Search over biaxial strain in the (0001) plane for a target mean nearest-neighbour distance in ZrTi2Ta2VC6 (P3m1)

At which biaxial strain in the (0001) plane does the mean nearest-neighbour distance of ZrTi2Ta2VC6 (P3m1) come to 2.154 Å, within 0.002 Å? Calculations with PBEsol in VASP are used to answer this. Only the settings -3, -2, -1 and 0 % were available for the runs.

At −1 %, the first run yields 2.164 Å.

With the value too high, the choice of the next setting follows from the fact that stretching a crystal usually moves its atoms apart. It is −2 %, with a result of 2.153 Å. With this value inside the tolerance, the search stops after two runs.